Which share of S replaced by O gives CaS (rock salt) a bulk modulus of 115.6 GPa, within 3.0 GPa? This is found by calculation, with PBEsol in Quantum ESPRESSO 7.5. Runs are possible only at 0, 25, 50, 75 and 100 %.

At 0 %, the first calculation gives 61.8 GPa. 50 % comes next and gives 75.7 GPa. The opening run, made at the end of the range, came out too low, which left only one direction to search. That moved towards the target without reaching it, so the next run goes further, to 75 %. It gives 89.5 GPa. Still short of the target, so the search continues in the same direction to 100 %, giving 115.8 GPa. That is within the tolerance, so the search ends here.